Runs with MACE-MPA-0 in MACE are used to find the biaxial strain in the (001) plane at which the volume per atom of Ba3PbO (Pm-3m) equals 33.054 Å³ within 0.070 Å³. Calculations are available only at the following settings: -2.4, -1.6, -0.8 and 0 %.

At 0 %, the result is 33.891 Å³.

The value so far is too high. Since stretching a crystal usually gives it more volume, the next run moves to -1.6 %, which gives 33.206 Å³.

The last step went the right way but not far enough, so -2.4 % comes next. It gives 32.881 Å³.

Neither -2.4 % nor -1.6 % gives a result within the tolerance, although the target of 33.054 Å³ falls between them and no setting lies in between. Of the two, -1.6 % comes closer, with 33.206 Å³. A straight line through both results meets the target at roughly -1.97 %.